Finding the biaxial strain in the (010) plane at which Sc2Ti2O7 (C2/m) reaches a given volume per atom

Problem: find the biaxial strain in the (010) plane for which the volume per atom of Sc2Ti2O7 (C2/m) equals 13.614 Å³ within a tolerance of 0.010 Å³. Calculations use PET-OMat-S in UPET. Consider only -0.75, 0, +0.75 and +1.5 %, since runs at any other setting are not possible here.

At 0 %, the calculation yields 13.453 Å³. The current result is too low. It is known that stretching a crystal usually gives it more volume. The search therefore moves to +0.75 %, which gives 13.535 Å³.

Drawing a straight line through the last two results puts the target near +1.47 %. The closest setting available is +1.5 %. It gives 13.615 Å³. Since this agrees with the target 13.614 Å³ within the tolerance, the search stops here.